## Finding a crystal with a given formation energy among crystals that contain zirconium

Using LDA in Quantum ESPRESSO 7.5, I calculate the formation energy of 12 crystals that contain zirconium one at a time until one reaches -2.77 eV/atom within 0.08 eV/atom.

Earlier calculations provide the mean nearest-neighbour distance for all candidates, as follows.

```
candidate,mean nearest-neighbour distance (Å)
ZrV2 (cubic Laves),2.69
ZrSi (Cmmm),2.72
ZrCo6Si6 (P6/mmm),2.33
Zr2HfNbN4 (P-6m2),2.22
ZrHf2N2 (R3m),2.23
Zr3HfC2N2 (Cm),2.27
ZrHfNb2W2 (Pmma),2.82
ZrGeO4 (I-4m2),1.92
Zr2TiN3 (P-3m1),2.19
Zr3Al3Cu2Pt (P-62m),2.58
CaZrAl2Pb2 (I4mm),2.94
ZrHfV2W2 (Pmma),2.73
```

For crystals that contain zirconium, earlier results link a larger mean nearest-neighbour distance to a higher formation energy in most cases. I pick candidates with this in mind.

My first run is for Zr3Al3Cu2Pt, and the result is -0.69 eV/atom.

Above the target. A crystal with a smaller mean nearest-neighbour distance comes next, Zr2TiN3 with 2.19 Å, giving -2.15 eV/atom.

A straight line through the last two results puts the target at a mean nearest-neighbour distance of about 2.02 Å. Of the candidates left, ZrGeO4 comes nearest, with 1.92 Å, and it gives -2.79 eV/atom.

This crystal meets the target, and I end the search.